Which of 12 films with (11-20) faces has an electron affinity of 3.875 eV, to within 0.060 eV? Calculations with r2SCAN+D4 in the unnamed code, one candidate at a time, answer this. Structures were not relaxed in these runs but taken from a prior relaxation with r2SCAN.

The band gap of each candidate is already known from earlier calculations and is listed below.

```
candidate	crystal structure	film	band gap (eV)
MgS2(11-20)	R-3m	21.9 Å	1.39
GaInBiAs(11-20)	R3m	6.6 Å	0.40
CaSb2O6(11-20)	P-31m	8.0 Å	2.36
MgZnSe2(11-20)	P3m1	6.2 Å	3.05
Cd3SeS2(11-20)	P-3m1	7.7 Å	0.61
GaInAs2(11-20)	R3m	12.5 Å	1.07
ZnSe(11-20)	wurtzite	8.1 Å	2.69
HgZnTe2(11-20)	R3m	6.7 Å	1.39
Be4CdSe2S3(11-20)	R3m	5.4 Å	2.89
ZnHgTeSe(11-20)	P3m1	8.5 Å	1.52
Zn2BeSe2S(11-20)	P3m1	3.8 Å	3.62
Al2In2P3N(11-20)	P3m1	7.7 Å	1.47
```

For films with (11-20) faces, previous results suggest that the electron affinity is usually smaller when the band gap is larger. This steers the search.

For GaInAs2(11-20), the first candidate, the calculated electron affinity is 4.050 eV.

This is above the target, so we move to a crystal with a larger band gap, namely MgS2(11-20) (1.39 eV), which gives 3.932 eV.

That makes this the crystal we were after, and the search is complete.